### Screening crystals that contain oxygen for one particular entropy at 298 K

Which of 11 crystals that contain oxygen has an entropy at 298 K of 20.55 J/(K·mol of atoms), within 0.40 J/(K·mol of atoms)? The entropy at 298 K is calculated with PET-OMAD-S in UPET 0.3.1, one candidate at a time.

The mean atomic mass of each candidate is known in advance, as the table shows:

```
candidate	structure	mean atomic mass (u)
BiVO4	I4_1/a	54.0
Li2SiO3	Cmc2_1	15.0
Rh2O3	R-3c	50.8
HfO2	P2_1/c	70.2
ZrO2	P4_2/nmc	41.1
PtSnO4	P2/m	63.0
TiSi3O8	Cmmm	21.7
LuOF	R-3m	70.0
MgZnGe2O6	R3	33.1
MgSnO3	R-3	38.2
In2Cu3RhO6	C2/m	51.6
```

Among crystals that contain oxygen, a higher mean atomic mass usually goes with a higher entropy at 298 K. The search uses this as a guide.

The first calculation is for Rh2O3. It yields 15.07 J/(K·mol of atoms).

That is too low, so the next candidate should have a higher mean atomic mass. The choice is LuOF, whose mean atomic mass is 70.0 u. It gives 24.57 J/(K·mol of atoms).

Following a straight line through the last two points leads to a mean atomic mass of about 61.9 u. Among the remaining crystals, PtSnO4 is closest, at 63.0 u. It yields 18.31 J/(K·mol of atoms).

What the search needed was a crystal with a mean atomic mass between 63.0 u and 70.0 u. Both the results so far and the rule guiding the search point to that range. Among the candidates not yet tried, none lies inside it. PtSnO4 came nearest, with 18.31 J/(K·mol of atoms).